### Which strain along [0001] under uniaxial stress gives SnC (P6_3mc) the band gap we want

The task is to find the strain along [0001] under uniaxial stress at which SnC (P6_3mc) has a band gap of 1.751 eV, within 0.004 eV. I use LDA calculations in CP2K 2026.2 for it. Keep in mind that the setup allows 0, +0.5, +1 and +1.5 % and nothing else.

The first result, at 0 %, is 1.833 eV. The first run was made at an extreme of the available settings, and the value obtained was too high. Only the settings on one side therefore remain, and +1 % is taken next. It gives 1.780 eV.

A straight line through the last two runs reaches the target at about +1.55 %. The nearest setting available is +1.5 %, and it gives 1.750 eV. It falls within the tolerance, which ends the search after three runs.

You can find every run from above in this table, kept in the order in which I made them.

| strain (%) | band gap (eV) |
|---|---|
| 0 | 1.833 |
| 1 | 1.780 |
| 1.5 | 1.750 |